The task is to find which of 11 mercury-doped crystals has a substitution energy of 6.3 eV, within 0.2 eV. We calculate the substitution energy one candidate at a time with PBEsol in the unnamed code. Earlier calculations supply the distance to the site's neighbours for every candidate. The table collects these values.

| candidate | crystal structure | defect | mean distance to neighbours (Å) |
|---|---|---|---|
| Th3In5 | Cmcm | Hg-doped, cell of 32 atoms | 3.229 |
| AlGaO3 | R-3 | Hg-doped, cell of 40 atoms | 2.226 |
| Ga4FeCo3 | P4/mmm | Hg-doped, cell of 32 atoms | 2.637 |
| TiZnO3 | R-3 | Hg-doped, cell of 40 atoms | 2.309 |
| InAg2BiS4 | Pmn2_1 | Hg-doped, cell of 32 atoms | 2.551 |
| InMo6As | Pm-3 | Hg-doped, cell of 32 atoms | 2.800 |
| Al6InSb7 | R3m | Hg-doped, cell of 56 atoms | 2.751 |
| Zn2Sn2SbAs3 | C2 | Hg-doped, cell of 32 atoms | 2.643 |
| TaAl3 | I4/mmm | Hg-doped, cell of 36 atoms | 2.854 |
| ScTlS2 | P6_3/mmc | Hg-doped, +1% biaxial strain in the (0001) plane, cell of 32 atoms | 2.695 |
| MgInAg2F7 | Imma | Hg-doped, cell of 44 atoms | 2.322 |

For mercury-doped crystals, earlier results link a larger distance to the site's neighbours to a lower substitution energy in most cases, and the search follows this trend.

Starting with Hg-doped TaAl3, we obtain 1.2 eV. The value undershoots, so we select Hg-doped AlGaO3, whose distance to the site's neighbours of 2.226 Å is smaller. This gives 6.3 eV. That value meets the target, which identifies this crystal and ends the search.